## Finding a given volume per atom among crystals of four elements

A volume per atom of 18.83 Å³, within 0.70 Å³, is sought among 9 crystals of four elements. The volume per atom of each candidate is obtained separately from a vdW-DF3-opt2 calculation in Quantum ESPRESSO. Already known for all of them, the mean atomic mass is shown in the following table.

```
candidate   structure  mean atomic mass (u)
BaSr3CaO5          Cm                 52.03
ZnAlSbSe          R3m                 73.27
ScAl2B3N6        P31m                 17.95
Al2GaAg3S6       P31m                 53.30
H4CN2O       P2_12_12                  7.51
Hf2TeSe2S        P3m1                112.43
Mg2GaAgS4       I-42m                 44.31
Sc2AlB3N6        P31m                 19.45
AlGaW2S8           Cm                 60.07
```

The choice is guided by earlier results for crystals of four elements, in which the mean atomic mass and the volume per atom mostly rise together.

The first candidate is ScAl2B3N6, with a calculated volume per atom of 8.91 Å³. The value is too low, which points to a higher mean atomic mass. The next choice, AlGaW2S8 at 60.07 u, yields 18.45 Å³. The result lies within the allowed deviation from the target, and this crystal ends the search.